I searched for the share of Ti replaced by Hf at which the lattice parameter a of Ti2CN (P-3m1) comes to 3.02 Å, with a tolerance of 0.01 Å, running PBE in Quantum ESPRESSO 7.5. For this I'm restricted to runs at 0, 5.56, 12.5 and 25 %.

First I tried 0 %. That gives 2.99 Å.

A run at one limit of the range gave a value that is too low. The search can only move inward from there. Next comes 12.5 %, with a result of 3.02 Å. Since this is within the tolerance, I ended the search here.